**A search over the thickness of a film with (11-20) faces for the mean nearest-neighbour distance of GaAlAs2 (R3m)**

The aim of this search is to find the thickness of a film with (11-20) faces at which the mean nearest-neighbour distance of GaAlAs2 (R3m) reaches 2.4663 Å, within 0.0020 Å. The question is answered with PET-OMat-S calculations in UPET 0.3.1. It should be kept in mind that the runs are restricted to the settings 4, 8, 12 and 16 Å.

Starting at 4 Å, the calculation returns 2.4238 Å. The search began at one of the two extreme settings, and the value obtained there was too low. This leaves only the settings on a single side as options, and 8 Å was run next. It gave 2.4629 Å. Since the target has not yet been reached but the direction is correct, the next calculation goes further, to 12 Å, and gives 2.4669 Å. This is within the tolerance, and the search ends here after three runs.

Each of the runs mentioned above is listed in the table that follows, in the order of calculation.

```
thickness (Å)  mean nearest-neighbour distance (Å)
4                                           2.4238
8                                           2.4629
12                                          2.4669
```